I tried to determine the biaxial strain in the (0001) plane at which ScGaN2 (P3m1) reaches a strain normal to the plane of 1.5 %, allowing a deviation of 0.2 %. All runs were done with MACE-MPA-0 in MACE. I could only run the calculations at -2, -1, +1 and +2 %.

My first run, at +1 %, gave -0.9 %.

The value so far was too low. Since a crystal that is stretched in a plane usually gets thinner across it, I moved to -1 %, which gave 0.8 %.

Using the last two runs for a linear estimate, I expected the target at roughly -1.8 %. At -2 %, the closest setting I had, the result was 1.6 %.

The result is within the tolerance, which ended the search after three runs.